Adjusting the thickness of a film with (010) faces to reach a target ionisation energy in AlGa2N3 (Imm2)

Our goal is an ionisation energy of 5.836 eV for AlGa2N3 (Imm2), within 0.002 eV, and the setting we can change is the thickness of a film with (010) faces. We find it by running PBE calculations in VASP 6.6.1. To answer this, we work with a short list of settings: 4.8, 9.5, 14.3 and 19.1 Å. No other settings can be used for the runs.

As a starting point we choose 19.1 Å, and the calculation gives 5.848 eV. A value that is too high at an extreme setting narrows the search a good deal: only the settings on one side are left. Following this, we move on to 14.3 Å. The calculation gives 5.841 eV. That step helped, but the target is still ahead. We continue in the same direction to 4.8 Å, which gives 5.353 eV. The target lies between the results at 4.8 Å and 14.3 Å, so the next run is at 9.5 Å, which lies between them. It gives 5.836 eV. We have reached 5.836 eV within the tolerance, and the search ends here.